**Identifying, among crystals that contain oxygen, a crystal with a given mean nearest-neighbour distance**

Which of 11 crystals that contain oxygen comes to a mean nearest-neighbour distance of 1.971 Å, within 0.020 Å, was determined through successive PBE calculations in the unnamed code, one candidate per run. The mean atomic mass of each candidate is already known and is listed in the following table.

| candidate | structure | mean atomic mass (u) |
|---|---|---|
| ZrHfTiGeO8 | I-4 | 43.2 |
| Nb2O5 | Pbam | 38.0 |
| AlInCu2O4 | P3m1 | 41.6 |
| La4N2O3 | Pnnm | 70.2 |
| WO2 | rutile | 71.9 |
| ZrWSb2O2 | Cm | 91.8 |
| Cu2SnO4 | spinel | 44.3 |
| VBiSe2O2 | Cmmm | 75.0 |
| Hf2Ge2TeO | P4mm | 107.6 |
| MgBe3O4 | Amm2 | 14.4 |
| CsTe2O6 | R-3m | 53.8 |

Earlier results for crystals that contain oxygen show that those with a higher mean atomic mass mostly have a larger mean nearest-neighbour distance, and this trend guided the choice. A calculation for Cu2SnO4, the first candidate, yields 2.045 Å. The result lies above the target, and the search moves to a lower mean atomic mass. For Nb2O5 (38.0 u) the calculation yields 1.855 Å. From the last two results, a linear estimate points to a mean atomic mass of about 41.8 u. Among the crystals not yet calculated, AlInCu2O4 lies nearest, at 41.6 u, and gives 1.971 Å. This crystal is therefore the one that was sought, and the search ended there.